Finding the biaxial strain in the (100) plane that gives ZnAgPt2 (Pmmm) a chosen strain normal to the plane

We want to find the biaxial strain in the (100) plane at which the strain normal to the plane of ZnAgPt2 (Pmmm) reaches -1.0 %, within 0.2 %. To answer this, we run optB88-vdW calculations in SIESTA 5.4.2. Keep in mind that runs are possible at -2, -1, +1 and +2 % and at no other settings.

At +2 %, the first calculation yields -1.9 %. The result is too low. Physics helps with the next choice here: a crystal that is stretched in a plane usually gets thinner across it. Following this, we move to -1 %, which gives 1.1 %. A straight line through the last two runs reaches the target at about +1.1 %. The nearest setting available is +1 %, which gives -1.0 %. Since this falls within the tolerance, the search ends after three runs.